### Selecting among crystals that contain zinc by minimum direct gap

We seek, among 14 crystals that contain zinc, a crystal whose minimum direct gap equals 1.40 eV to within 0.10 eV, calculating the minimum direct gap of each candidate in turn with FLEUR using revPBE. The crystal structures used here had previously been relaxed with PBEsol. The table below gives the mean atomic mass of each candidate, which is known beforehand.

```
candidate	mean atomic mass (u)
ZnIn2O4 (spinel)	51.3
CaZn2P2 (P-3m1)	46.6
Sc2ZnO4 (spinel)	31.3
ZnSe (wurtzite)	72.2
ZnGa2O4 (spinel)	38.4
MgZnO2 (C2/m)	30.4
MgZnO2 (P3m1)	30.4
Zn2SiO4 (spinel)	31.8
Zn2TeS (P3m1)	72.6
InGaZnO4 (R3m)	44.8
ZnCdTe2 (R3m)	108.2
RbZnF3 (cubic perovskite)	41.6
MgZnCd2O4 (P3m1)	47.3
NaZnP (P4/nmm)	39.8
```

The choice of candidates was guided by earlier results for crystals that contain zinc, in which a higher mean atomic mass is mostly accompanied by a smaller minimum direct gap.

Calculated first, RbZnF3 has a minimum direct gap of 5.44 eV. Too high a result leads next to ZnCdTe2, whose mean atomic mass of 108.2 u is higher, and the calculation gives 0.91 eV. Too low a result leads next to Zn2TeS, whose mean atomic mass of 72.6 u is lower, and the calculation gives 0.43 eV. The value for Zn2TeS departs from the target rather than approaching it, a reminder that the mean atomic mass is not the only factor involved. Because the last value is too low, MgZnCd2O4 is chosen next for its lower mean atomic mass of 47.3 u, yielding 0.27 eV. The result for MgZnCd2O4 has moved away from the target, contrary to the rule of thumb, so the mean atomic mass is evidently not all that matters. As the result falls short of the target, the search turns to a crystal with a lower mean atomic mass, namely InGaZnO4 (44.8 u), and obtains 1.37 eV. As this result meets the target within the tolerance, this crystal is the one being looked for, and the search was complete after five runs.